We seek, among 15 films with (11-20) faces, a crystal whose net spin moment per atom is 0.314 μB to within 0.060 μB. Each candidate is calculated in turn using PBEsol in VASP 6.6.1. Values of mean nearest-neighbour distance for the candidates, known from earlier calculations, are given in the table.

```
candidate,crystal structure,film,mean nearest-neighbour distance (Å)
CrFeTe2(11-20),P-3m1,4.0 Å,2.5803
CoNiCu(11-20),P3m1,6.2 Å,2.3672
AlCo(11-20),WC type,8.1 Å,2.3683
GdZnSi(11-20),P-6m2,10.2 Å,2.5812
CrSb(11-20),NiAs type,5.9 Å,2.6597
HfTiN2(11-20),P-6m2,8.9 Å,2.0751
TiSbO3(11-20),R3m,5.6 Å,1.9219
FeCoNi(11-20),P3m1,4.9 Å,2.3683
KNdTe2(11-20),R-3m,4.6 Å,3.1108
MnZnTe2(11-20),R3m,8.7 Å,2.6131
FeNiAs2(11-20),–,"7 Å, Fe at the surface",2.3400
CoCuPt(11-20),P3m1,4.0 Å,2.4153
NiPd(11-20),R-3m,9.3 Å,2.4995
Al3Co(11-20),R-3m,7.0 Å,2.4625
CrB2(11-20),P6/mmm,7.4 Å,1.8651
```

Among films with (11-20) faces, a larger mean nearest-neighbour distance mostly goes with a larger net spin moment per atom, according to earlier results. The search uses this rule. The first run concerns KNdTe2(11-20) and gives 0.750 μB. The value exceeds the target, so the choice moves to a smaller mean nearest-neighbour distance. CrSb(11-20) (2.6597 Å) gives 1.504 μB. Contrary to the expected trend, CrSb(11-20) lies further from the target. The mean nearest-neighbour distance alone does not decide the outcome, and we proceed. With the result too high, HfTiN2(11-20) is calculated next, as its mean nearest-neighbour distance of 2.0751 Å is smaller. The value obtained is 0.096 μB. The result is below target, so a larger mean nearest-neighbour distance is called for. CoNiCu(11-20) has 2.3672 Å and comes out at 0.784 μB. The result exceeds the target. We therefore choose FeNiAs2(11-20), whose mean nearest-neighbour distance is smaller (2.3400 Å), and obtain 0.334 μB. The condition is satisfied, and the search is complete after five runs.